## Volume per atom of NiSi (Pnma) as a function of share of Ni replaced by Pt

The share of Ni replaced by Pt at which the volume per atom of NiSi (Pnma) reaches 13.3 Å³, within 0.2 Å³, is sought by calculations with PBEsol in the unnamed plane-wave code. Runs are restricted to 0, 25, 50, 75 and 100 %.

The initial calculation is performed at 75 % and yields 14.1 Å³.

This is too high, and one run does not show which way to go, so a second run is made at 100 %. It gives 14.9 Å³.

A straight-line estimate through the last two points gives about 50 %. The nearest available setting is 50 %, and it yields 13.4 Å³.

With this, 13.3 Å³ is reached within the tolerance, and no further setting is tried.